Among 10 crystals of four elements, the one with a band gap of 0.83 eV, within 0.20 eV, was sought by calculating one candidate after another with PBE+D3 in Quantum ESPRESSO. The crystal structures used here had been relaxed beforehand with PBE. The following table gives the known mean atomic mass of each candidate.

| candidate | structure | mean atomic mass (u) |
|---|---|---|
| SrZnAlSi2 | P3m1 | 47 |
| Al2GaInO6 | R3 | 33 |
| ZnCdTeSe | R3m | 96 |
| Na2LiBr2Cl | P3m1 | 41 |
| KNa7B4O10 | P1 | 18 |
| LuAl2GaO6 | R3 | 39 |
| Zn3Hg2Se2S3 | R3m | 85 |
| ZnHgTeS | P3m1 | 106 |
| Li2ZnCdP2 | P-4m2 | 42 |
| Ca3Ag3AsP2 | P-6 | 65 |

For crystals of four elements, previous results indicate that the band gap is mostly smaller when the mean atomic mass is higher, and the search made use of this.

Starting with ZnCdTeSe, the calculation yields 0.62 eV.

Being too low, the result leads to Ca3Ag3AsP2, a candidate with a lower mean atomic mass of 65 u. Its calculation gives 0.00 eV.

With Ca3Ag3AsP2, the value moves away from the target rather than toward it, so the mean atomic mass cannot be the whole story. The search therefore continues. As the result falls short of the target, SrZnAlSi2, with a lower mean atomic mass of 47 u, is calculated next and gives 0.00 eV.

Since the result lies below the target, the next candidate has a lower mean atomic mass. It is Al2GaInO6, at 33 u, and it gives 2.98 eV.

A linear estimate from the two latest results places the target near a mean atomic mass of 43 u, so Li2ZnCdP2, whose mean atomic mass of 42 u is the closest among those remaining, is next. It gives 0.93 eV.

That matches 0.83 eV within the tolerance, so this crystal is the one being looked for.